Finding the strain along [111] under uniaxial stress that gives Ni2AgSn (Heusler) the wanted transverse strain

This memo tracks a search on Ni2AgSn (Heusler). The strain along [111] under uniaxial stress is varied until the transverse strain is 0.41 % within 0.08 %. All runs use PBEsol in VASP. The calculations cover -3, -1.5, +1.5 and +3 %. No other settings are available.

At +1.5 %, the first calculation gives -0.42 %. The value so far is too low. Since a crystal that is stretched in one direction usually shrinks across it, the next setting is -3 %. It gives 0.84 %. A straight line through the last two runs reaches the target at about -1.5 %. The nearest available setting is -1.5 %. It gives 0.42 %. 0.42 % at -1.5 % is close enough to 0.41 %. The search ends after three runs.